### Finding the pressure that gives TaRu2W (Pmmm) a chosen density of states near the Fermi level

I tried to determine the pressure at which TaRu2W (Pmmm) reaches a density of states near the Fermi level of 0.929 states/eV per atom, allowing a deviation of 0.005 states/eV per atom. All runs were done with LDA in SIESTA. I could only run the calculations at 0, 5, 10, 15 and 20 GPa.

I began with a run at 0 GPa, which gave 1.022 states/eV per atom. Since I had started at one end of the range and the result was too high, I could only move in one direction. I chose 10 GPa next, and it gave 0.974 states/eV per atom. The straight line through the two most recent points meets the target at about 19.4 GPa, so I chose 20 GPa as the nearest possible setting. This gave 0.931 states/eV per atom. The result is within the tolerance, which ended the search after three runs.